Find which of 14 crystals that contain oxygen has a bulk modulus within 6.00 GPa of 28.57 GPa. Each candidate is calculated in turn, using MACE-MPA-0 in MACE.

Earlier calculations give the volume per atom of each candidate, listed below.

```
candidate  structure  volume per atom (Å³)
RbNaO2          Pmmn                  18.4
MgZnCuO3        P3m1                  12.2
AlFeBi2O6         R3                  12.4
HfNbNO3         P2_1                  11.6
Ba4TaGaO8       C2/m                  16.4
Mg2ZnCuO4         Pm                  12.7
GaInO3           R32                  11.6
Sc2TaNbO8         P1                  12.1
Y2TiSiO7          Cm                  14.3
YTiAl2O6          R3                  10.4
TiHgB2O6         R-3                  10.9
Cs3PtO2     P4_2/mnm                  29.2
ZrSO           P2_13                  15.6
Zr2TiSnO8       C222                  14.0
```

We are guided by earlier results for crystals that contain oxygen: where the volume per atom is larger, the bulk modulus is mostly lower.

1. First, Sc2TaNbO8: 155.16 GPa.
2. Too high. We therefore take Cs3PtO2, whose volume per atom is larger (29.2 Å³), and obtain 25.75 GPa.

We have found the crystal matching 28.57 GPa, after two runs.